### Finding the share of Ti replaced by Sn that gives BaSr2Ti3O9 (P-3m1) a set mean nearest-neighbour distance

Quantum ESPRESSO calculations with PBE guide the search. The target is a mean nearest-neighbour distance of 2.178 Å for BaSr2Ti3O9 (P-3m1), within 0.004 Å. We vary the share of Ti replaced by Sn. Our data set gives results at 0, 33.3, 66.7 and 100 % only.

We start at 100 %. The result is 2.226 Å. The first run used a setting at one end of the range and gave a value that is too high. Only settings on one side remain. The next run therefore uses 66.7 %, which gives 2.177 Å. This lies within the tolerance of the target, so the search ends. An interpolation gives about 67.4 % for exactly 2.178 Å.